The following question is considered: which of 8 crystals that contain hydrogen has a minimum direct gap of 3.08 eV, within 0.10 eV? The minimum direct gap is obtained with HSE06 in the unnamed code, one candidate after another. All calculations were performed on structures that had been relaxed with PBEsol beforehand.

For all candidates the mean atomic mass is known in advance. The values are given in the following table.

```
candidate      structure  mean atomic mass (u)
KH2N                 I-4                    14
RbCuH2O2              C2                    31
Cd2H2BrClO2         P3m1                    47
Ba4AlGa3Si4H4       P3m1                    56
SrCaH4            Pmn2_1                    22
Ca4AlGa3Si4H4       P3m1                    32
NaH2N                I-4                    10
Ba8P4H2O          I4/mmm                    83
```

Earlier results for crystals that contain hydrogen show that those with a higher mean atomic mass mostly have a smaller minimum direct gap. This is used to guide the choice of candidates.

1. For the first candidate, NaH2N, the calculation gives 3.49 eV.
2. Since the value exceeds the target, a candidate with a higher mean atomic mass is chosen, namely SrCaH4 (22 u). The calculation yields 4.83 eV.
3. For SrCaH4, the result departs from the target instead of approaching it. The mean atomic mass therefore cannot be the sole guide, and the search goes on. A crystal with a higher mean atomic mass is needed because the last value is too high. The choice falls on Ba4AlGa3Si4H4 (mean atomic mass 56 u), which gives 1.47 eV.
4. A linear estimate from the last two results puts the target at a mean atomic mass of about 40 u. The closest remaining candidate is Cd2H2BrClO2 (47 u), for which 2.98 eV is obtained.

The result lies within the tolerance of the target, so this is the crystal that was looked for, and the search is concluded after four runs.